This section describes a search: at which biaxial strain in the (001) plane does the strain normal to the plane of Ga4SbAs2P3 (Cm) come to -0.935 %, within 0.200 %? The calculations were done with GFN1-xTB, using tblite. Keep in mind that calculations can be run only at -2, -1, +1 and +2 %, so the answer has to be one of these settings.

The search begins at -2 %, with a result of 1.934 %.

The result so far is too high, and a crystal that is stretched in a plane usually gets thinner across it. On that basis the search continues with -1 %, which returns 0.981 %.

Following a straight line through the last two runs leads to roughly +1.0 %. The closest available setting, +1 %, yields -1.045 %.

This meets the target of -0.935 % within the tolerance, so no further runs are needed.